The goal is to find, among 10 lead-doped crystals, one with a substitution energy of 0.26 eV ± 0.06 eV. Each candidate is calculated with PBE+D3(BJ) in GPAW. For each candidate, the change in volume per atom is already known from previous calculations:

| candidate | crystal structure | defect | change in volume (%) |
|---|---|---|---|
| GaS | P6_3/mmc | Pb-doped, +1% biaxial strain in the (0001) plane, cell of 32 atoms | 0.903 |
| In4TeSe2S | P3m1 | Pb-doped, cell of 32 atoms | 1.294 |
| GaIn3Te2Se2 | P3m1 | Pb-doped, cell of 32 atoms | 1.234 |
| GaInSeS | P3m1 | Pb-doped, cell of 32 atoms | 2.629 |
| BiTe | P-3m1 | Pb-doped, cell of 36 atoms | 0.226 |
| GaTe | P-6m2 | Pb-doped, cell of 32 atoms | 2.008 |
| VBiS4 | P-6m2 | Pb-doped, cell of 24 atoms | −4.128 |
| BiSBr | Pnma | Pb-doped, cell of 24 atoms | −0.382 |
| In2BiSbTe6 | Cm | Pb-doped, cell of 30 atoms | 0.412 |
| Ga4Se3S | P3m1 | Pb-doped, cell of 32 atoms | 2.309 |

Among lead-doped crystals, a larger change in volume per atom has mostly gone with a higher substitution energy in earlier results. The search uses this to pick candidates.

First, Pb-doped GaInSeS is calculated, giving a substitution energy of 1.48 eV.

Above the target, so the search turns to a smaller change in volume per atom. Pb-doped BiSBr, at −0.382 %, yields 0.89 eV.

A straight line through the last two results puts the target at a change in volume per atom of about −3.597 %. Of the remaining candidates, Pb-doped VBiS4 comes nearest (−4.128 %) and gives 0.24 eV.

With this result, the sought crystal is found and the search is complete.